At which biaxial strain in the (0001) plane does the in-plane stress of ZnO (wurtzite) reach 3.129 GPa, within 0.700 GPa? Calculations with PET-MAD-S 1.6 in UPET 0.3.1 should answer this. The available settings are -3, -1.5, +1.5 and +3 %, and no others.

We start at -1.5 % and get -3.364 GPa. We are too low at the moment. Since more stretching needs more tensile stress, +1.5 % is the sensible next step. It comes out at 3.321 GPa.

Good enough. The search is finished. An interpolation between the runs suggests that 3.129 GPa is hit exactly at about +1.41 %.